In-plane stress of Rb2AgSbCl6 (Fm-3m) as a function of biaxial strain in the (111) plane

The aim is the biaxial strain in the (111) plane giving Rb2AgSbCl6 (Fm-3m) an in-plane stress of -0.36 GPa, within 0.08 GPa, found by PET-MAD-S 1.6 calculations in UPET. Results are available solely for -2.4, -1.2, +1.2 and +2.4 %.

Initially, at +2.4 %, the value is 0.74 GPa. The value so far is too high. Since more stretching needs more tensile stress, the next run uses -1.2 %, which gives -0.41 GPa. This is within the tolerance of the target, and the search ends. Interpolation between the runs places the exact value of -0.36 GPa at about -1.04 %.